Screening crystals that contain zinc by formation energy

We want to find, among 15 crystals that contain zinc, one with a formation energy of -2.14 eV/atom give or take 0.07 eV/atom. Each candidate is calculated in turn using VASP with PBEsol.

The table below lists the mean nearest-neighbour distance of each candidate, taken from earlier calculations.

```
candidate   structure  mean nearest-neighbour distance (Å)
Zn4Se3S        P4/mmm                                 2.55
Ac2ZnHg       Heusler                                 3.39
ZnCuTeS           R3m                                 2.34
ZnGa2O4        spinel                                 1.98
MgZnSiSnO6         R3                                 1.87
ZnSn2Te3        P-3m1                                 3.00
Zn2AsI           R-3m                                 2.68
Zn2GaCuTe4      I-42m                                 2.58
LiZnPTe4          I-4                                 2.53
LiZn            Fd-3m                                 2.62
Zn4SnSe5       I4/mmm                                 2.61
Zn2NiAuGe2        R3m                                 2.42
ZnBe3Se2S2        R3m                                 2.16
Mg2ZnCd3O6         Cm                                 2.03
Zn4TeS3          P3m1                                 2.35
```

For crystals that contain zinc, earlier calculations suggest that mean nearest-neighbour distance and formation energy tend to rise together. The choice of the next candidate follows this trend.

First up is Zn2GaCuTe4. The calculation gives a formation energy of -0.32 eV/atom. We need to come down, so we try ZnGa2O4, whose mean nearest-neighbour distance of 1.98 Å is smaller. The calculation gives -1.89 eV/atom. A straight line through the last two results puts the target at a mean nearest-neighbour distance of about 1.88 Å. Of the candidates left, MgZnSiSnO6 comes nearest with 1.87 Å, and it gives -2.18 eV/atom. Since the value is within the tolerance, this is the crystal the search was meant to find.